This entry determines the thickness of a film with (0001) faces at which GeO2 (P3_221) attains a band gap of 2.221 eV, within a tolerance of 0.040 eV. The calculations use PBEsol and were run in GPAW. Before these calculations, the structures were relaxed with a different method, LDA. Only the settings 5.6, 7.5, 9.4 and 11.3 Å are accessible to calculation.

The initial run is made at 11.3 Å. It gives 3.108 eV. The next run uses 9.4 Å and gives 3.068 eV. It was chosen because the first run, at a setting at one end of the range, had given a value that was too high, which left only settings on one side. The direction was right, the distance too small. A run at 7.5 Å, beyond the last setting, gives 2.976 eV. Since the last result approached the target without reaching it, the setting is moved further on, to 5.6 Å, yielding 2.222 eV. It agrees with the target of 2.221 eV within the tolerance, which concludes the search.

The following table gives all runs in the order in which they were made.

```
thickness (Å)  band gap (eV)
11.3                   3.108
9.4                    3.068
7.5                    2.976
5.6                    2.222
```